# Finding the biaxial strain in the (001) plane that gives RbCaInP2 (P-4m2) a chosen maximum zone-centre phonon frequency without LO shift

For RbCaInP2 (P-4m2), the question is which biaxial strain in the (001) plane brings the maximum zone-centre phonon frequency without LO shift to 324.41 cm⁻¹ within 1.00 cm⁻¹. Calculations with PBEsol in VASP were used to find out. Because the available runs cover just -2.4, -1.2, 0, +1.2 and +2.4 %, the question can only be answered to the resolution of these settings.

I started at 0 %, which gives 319.35 cm⁻¹. The result is too low, and a second point is needed to know which way to go. At −1.2 % the value is 324.92 cm⁻¹. This meets the target: at −1.2 % the value is 324.92 cm⁻¹, after two runs in total. If the runs are interpolated, a value of exactly 324.41 cm⁻¹ would occur at roughly −1.09 %.